Finding the pressure that gives NaZn2TlF6 (Pmm2) a wanted volume per atom

Question: what pressure gives NaZn2TlF6 (Pmm2) a volume per atom of 13.12 Å³, within 0.07 Å³? Runs at several settings with PBE in SIESTA answer it. The calculations are limited to 0, 2.5, 5 and 7.5 GPa, and no other settings are possible.

At 0 GPa the result is 14.21 Å³. So far the result is too high. From physics we know that pressure lowers the volume per atom. Following that, the next run is at 2.5 GPa, which gives 13.71 Å³. A straight line through the last two runs reaches the target at about 5.5 GPa. The nearest available setting is 5 GPa, which gives 13.28 Å³. The value came closer but is still short of the target, so we continue to 7.5 GPa and get 12.94 Å³. Settings 5 GPa and 7.5 GPa are neighbours, and their results bracket 13.12 Å³. Neither is close enough. The nearest result comes from 5 GPa (13.28 Å³). Linear interpolation puts the target near 6.2 GPa.